Using AM05 in SIESTA, we search for the strain along [100] under uniaxial stress at which Ru2Mo (C2/m) has a mean nearest-neighbour distance of 2.652 Å, to within 0.001 Å. Calculations are available only at 0, +1, +2 and +3 %.

We begin at 0 %, which gives 2.623 Å.

The value so far is too low. Since stretching a crystal usually moves its atoms apart, the next run used +1 %, which gave 2.637 Å.

Drawing a straight line through the last two results gives about +2.1 % for the target. At +2 %, the nearest setting available, the result is 2.644 Å.

A straight line through the last two runs reaches the target at about +3.1 %. The nearest available setting, +3 %, gives 2.652 Å.

This result lies within the tolerance, which ends the search after four runs.